For ZrTi3O8 (P2/m), the biaxial strain in the (010) plane is varied until the band gap comes within 0.01 eV of 3.59 eV, with each setting calculated in the unnamed code at the HSE06 level. Relaxed structures from r2SCAN served as input for the calculations reported here. Runs are restricted to the settings -3, -2, -1 and 0 %.

Starting at 0 %, the first result is 3.52 eV.

With the first run made at a limit of the range and its value too low, settings on only one side are left for consideration. −2 % is selected next. The result is 3.59 eV. With this result inside the tolerance, the search is complete after two runs.